Reaching a wanted mean nearest-neighbour distance in TaAl3 (I4/mmm): a scan of the pressure

The aim is to find the pressure at which the mean nearest-neighbour distance of TaAl3 (I4/mmm) reaches 2.672 Å, within 0.003 Å. Calculations with PBEsol in Quantum ESPRESSO 7.5 are used to answer this. At settings other than 0, 3, 6 and 9 GPa, no runs could be done.

At 0 GPa, the first calculation gives 2.706 Å. Up to this point the value was too high. It is known that pressure usually brings the atoms closer together, so the search moved to 3 GPa and obtained 2.687 Å. The last two runs give a linear estimate of about 5.4 GPa. The nearest setting to this is 6 GPa, where the result is 2.671 Å. This is within the tolerance, so the search ended after three runs.

The following table gives every run from this section in the order of calculation.

```
pressure (GPa)	mean nearest-neighbour distance (Å)
0	2.706
3	2.687
6	2.671
```